Calculations with PBEsol in the unnamed plane-wave code are used to find the biaxial strain in the (0001) plane at which the in-plane stress of Mg2ZnO3 (P-3m1) equals 4.00 GPa to within 0.90 GPa. Only the settings -2.4, -1.2, +1.2 and +2.4 % were available for the runs.

First, -2.4 % is tried, giving -9.67 GPa. It is known that more stretching needs more tensile stress. With the present value too low, the next run therefore uses -1.2 %, which yields -4.62 GPa. Drawing a straight line through the last two results puts the target at about +0.8 %, so the next run is at +1.2 %, the nearest setting available. It gives 4.22 GPa. This is within the tolerance, so the search ends here.